Finding the biaxial strain in the (0001) plane that gives Ba2TaBiO6 (R-3) the wanted in-plane stress

Question: at which biaxial strain in the (0001) plane does Ba2TaBiO6 (R-3) reach an in-plane stress of -4.2 GPa, to within 0.4 GPa? The answer comes from MACE-MPA-0 calculations run in MACE. Keep in mind that results exist only at -2, -1, +1 and +2 %.

We start at -1 %, which gives -2.2 GPa.

The value so far is too high. Since more stretching needs more tensile stress, the next setting to try is -2 %, which gives -4.3 GPa. This is close enough to the target of -4.2 GPa, and the search ends after two runs.